At which pressure does the melting point of NaBr (rock salt) come to 1435.75 K, within 40.00 K? We answer this with calculations using r2SCAN in VASP 6.6.1. A machine-learned potential gave a first melting point, which was then corrected to r2SCAN. Runs are possible only at 0, 1.5, 3 and 6 GPa, and the search therefore stays within this set.

We begin with a run at 0 GPa. It gives 962.91 K. With the first setting at the edge of the range and its value too low, the search has only one direction to go. It proceeds to 1.5 GPa, which gives 1257.67 K. A straight line through the last two runs reaches the target at about 2.4 GPa. The nearest available setting is 3 GPa, and it gives 1446.56 K. This is close enough to the target of 1435.75 K, and the protocol ends after three runs.